For ScAlIn2N4 (P-42m), the goal is a lattice parameter a of 4.8682 Å, with a tolerance of 0.0010 Å. The setting to vary is the share of In replaced by Cd, and each run is a PBE calculation in the unnamed code. The available runs cover 0, 6.25, 12.5 and 25 % and nothing in between.

Starting from 0 %, the calculation gives 4.8719 Å. The search began at one boundary of the settings, where the value proved too high. Moving to the only side left, it tries 12.5 % and finds 4.8583 Å. Treating the change between the last two runs as linear, we expect the target near 3.4 %. The run at 6.25 %, the nearest available, gives 4.8653 Å. No setting reaches the target of 4.8682 Å. It lies between the results for the neighbouring settings 0 % and 6.25 %, but neither is within the tolerance. The closer of the two is 6.25 %, with 4.8653 Å, and a straight line between the two results meets the target at about 3.5 %.